### Required biaxial strain in the (010) plane for a given mean nearest-neighbour distance of KAg3Se2 (C2/m)

The question is at which biaxial strain in the (010) plane the mean nearest-neighbour distance of KAg3Se2 (C2/m) reaches 2.7348 Å, within 0.0020 Å. I answer it with PET-OMAD-S calculations in UPET. My runs are limited to -1.5, 0, +1.5 and +3 %.

My first setting was 0 %, which gives 2.7228 Å.

Status: the value is too low. From physics, stretching a crystal usually moves its atoms apart. I therefore ran +1.5 % next, which returned 2.7349 Å.

This is close enough to the target of 2.7348 Å, and the search ends after two runs.

For exactly 2.7348 Å, interpolation between the runs gives roughly +1.49 %.